### Finding the pressure that gives Au (fcc) a target product of resistivity and mean free path

We look for the pressure that brings the product of resistivity and mean free path of Au (fcc) to 8.449 ×10⁻¹⁶ Ω m², with a tolerance of 0.010 ×10⁻¹⁶ Ω m². Each run uses r2SCAN in the unnamed plane-wave code. Only the settings 0, 2, 4 and 8 GPa are available for runs.

The search begins at 0 GPa, which gives 8.511 ×10⁻¹⁶ Ω m².

The first value is too high, and the setting behind it already lies at the edge of the range. The remaining candidates all lie on one side, and 2 GPa comes next. It yields 8.447 ×10⁻¹⁶ Ω m². This lies within the tolerance, so the search stops.